Among 11 crystals of space group P3m1, a crystal with a density of 7.437 g/cm³, within 0.200 g/cm³, is sought. Candidates are calculated one after the other with PBE in VASP 6.6.1. The mean atomic mass of each candidate is already known and is listed below.

```json
[
  {"candidate": "Ga2InSbP2", "mean atomic mass (u)": 73.0},
  {"candidate": "Fe3Co7", "mean atomic mass (u)": 58.0},
  {"candidate": "AlCuO2", "mean atomic mass (u)": 30.6},
  {"candidate": "Al2GaBP4", "mean atomic mass (u)": 32.3},
  {"candidate": "Zn2Cd2HgSe5", "mean atomic mass (u)": 95.1},
  {"candidate": "MgZnTe2", "mean atomic mass (u)": 86.2},
  {"candidate": "Zn8SeS7", "mean atomic mass (u)": 51.7},
  {"candidate": "K3NaPb8", "mean atomic mass (u)": 149.8},
  {"candidate": "SiC2", "mean atomic mass (u)": 17.4},
  {"candidate": "Y3Sc2GaN6", "mean atomic mass (u)": 42.5},
  {"candidate": "SiPb3", "mean atomic mass (u)": 162.4}
]
```

In choosing candidates, use is made of earlier results for crystals of space group P3m1, in which a higher density was mostly found where the mean atomic mass was higher. A first calculation was made for Al2GaBP4, giving 2.890 g/cm³. The value is too low. The search moves to a higher mean atomic mass. For K3NaPb8, with 149.8 u, the result is 6.943 g/cm³. To bring the result up, a candidate with a higher mean atomic mass is needed. The next calculation is for SiPb3, with a mean atomic mass of 162.4 u, and gives 7.303 g/cm³. The result matches the target, 7.437 g/cm³, and this crystal is accepted. The search is completed after three runs.